Using LDA in CP2K 2026.2, we calculate the band gap of 14 films that contain gallium one at a time until one lies within 0.090 eV of 2.416 eV. The table below lists the mean nearest-neighbour distance of each candidate from earlier calculations.

```
candidate           crystal structure                     film  mean nearest-neighbour distance (Å)
Al4Ga3In2N9(010)                    –  14 Å, In at the surface                                1.911
GaInSeS(100)                   Pmn2_1                    3.9 Å                                2.448
AlGaSbAs(11-20)                  P3m1                    8.3 Å                                2.460
Al5Ga3B2N10(11-20)                  –    8 Å, B at the surface                                1.725
AlGa4Sb5(100)                    Imm2                    8.7 Å                                2.614
GaInP2(11-20)                     R3m                    7.9 Å                                2.303
Al2GaNi2(11-20)                  P3m1                    8.0 Å                                2.357
Al2GaN3(010)                        –  14 Å, Al at the surface                                1.860
Ga3As2P(010)                     Imm2                   17.8 Å                                2.368
Ga2Cu2Te3S(110)                     –    8 Å, S at the surface                                2.395
GaAlN2(11-20)                    P3m1                    9.5 Å                                1.848
AlGaInN3(100)                    P2_1                    9.8 Å                                1.892
ZrGa3(100)                          –  10 Å, Ga at the surface                                2.694
Y2Al4Ga3N9(010)                     –   14 Å, Y at the surface                                1.920
```

Among films that contain gallium, a larger mean nearest-neighbour distance has mostly gone with a smaller band gap in earlier results. The search uses this to choose candidates. The search begins with Ga2Cu2Te3S(110), which gives 0.975 eV. This is too low, so the next candidate has a smaller mean nearest-neighbour distance: GaAlN2(11-20), with 1.848 Å. It gives 2.421 eV. With this result the target of 2.416 eV is met, and the search among the crystals is complete.